### Target volume per atom across crystals of three elements

This search looks for a volume per atom of 10.55 Å³, within 0.40 Å³, among 13 crystals of three elements, calculating one candidate at a time with PBEsol in the unnamed plane-wave code.

The table lists the known mean atomic mass of each candidate.

\begin{tabular}{lrr}
\hline
candidate & structure & mean atomic mass (u) \\
\hline
Ni3Ag2Sn2 & Cm & 89.89 \\
Ga4AsN3 & P3m1 & 49.48 \\
SiGe5N8 & R-3m & 35.95 \\
CoIr3W2 & R-3m & 167.21 \\
ZrHfC2 & P-6m2 & 73.43 \\
TaSi4C5 & Imm2 & 35.33 \\
CrAg2O4 & Cmcm & 47.39 \\
Zr3Cd2Ag3 & Pmm2 & 102.76 \\
Nb2CuRu & I4/mmm & 87.61 \\
TiSi5C6 & P3m1 & 21.70 \\
TiTa2N3 & P-6m2 & 75.30 \\
RuWN2 & P3m1 & 78.23 \\
In2TeS & P4/mbm & 97.32 \\
\hline
\end{tabular}

The choice draws on earlier results for crystals of three elements: there, a higher mean atomic mass usually comes with a larger volume per atom.

The first candidate is Zr3Cd2Ag3, with a volume per atom of 19.46 Å³. A lower mean atomic mass should lower the result, so TaSi4C5 (35.33 u) follows and gives 11.01 Å³. This is too high, so the next candidate has a lower mean atomic mass: TiSi5C6, at 21.70 u. It gives 10.74 Å³. With this result, the crystal sought is found after three runs.